Screening crystals that contain sodium for a target band gap

Among 12 crystals that contain sodium, we seek one with a band gap of 4.844 eV ± 0.200 eV, computing candidates in turn with HSEsol using VASP 6.6.1. Before these calculations, each structure was relaxed with PBEsol.

For guidance, the mean atomic mass of each candidate is listed:

\begin{tabular}{lrr}
\hline
candidate & structure & mean atomic mass (u) \\
\hline
CsNa2CuTe2 & P4mm & 82.9 \\
NaAgH2F4 & C2/m & 26.1 \\
NaLaTi2O6 & Amm2 & 35.4 \\
NaF & rock salt & 21.0 \\
NaLi2Sb & Heusler & 39.7 \\
NaZnP & P4/nmm & 39.8 \\
NaMgSb & P4/nmm & 56.4 \\
NaNb2CuO6 & R3 & 36.8 \\
NaAg2Sb & Heusler & 90.1 \\
Na2SO4 & Cmcm & 20.3 \\
NaScO2 & R-3m & 25.0 \\
Na3PSe2S2 & P2\_1 & 40.3 \\
\hline
\end{tabular}

Earlier results show that crystals that contain sodium with a higher mean atomic mass mostly have a smaller band gap. The selection follows this trend.

1. First, CsNa2CuTe2 is calculated: 1.337 eV.
2. This is too low, so a crystal with a lower mean atomic mass follows: NaMgSb (56.4 u), giving 1.587 eV.
3. To raise the result, the next candidate has a lower mean atomic mass: NaAgH2F4 at 26.1 u, yielding 4.441 eV.
4. Linear estimation suggests a mean atomic mass of about 21.8 u. Among those left, NaF (21.0 u) is closest, with a result of 8.392 eV.
5. The linear estimate is a mean atomic mass of about 25.6 u. NaScO2, whose mean atomic mass is 25.0 u, comes nearest and gives 5.775 eV.

No untried candidate has a mean atomic mass between 25.0 u and 26.1 u, the interval implied by the results so far and by the rule guiding the search. The search therefore ends without a match. The closest result is 4.441 eV, for NaAgH2F4.